For TaSiAs (P4/nmm), the biaxial strain in the (001) plane is varied until the density equals 9.84 g/cm³ within 0.01 g/cm³. All runs use PBEsol in VASP. No settings other than -0.5, 0, +0.5 and +1 % are available for runs.

First, +1 % is tried, giving 9.77 g/cm³. So far the result is too low. It is known that stretching a crystal usually lowers its density. The next setting was therefore +0.5 %, which gave 9.84 g/cm³. The target of 9.84 g/cm³ is met within the tolerance. The search is complete after two runs.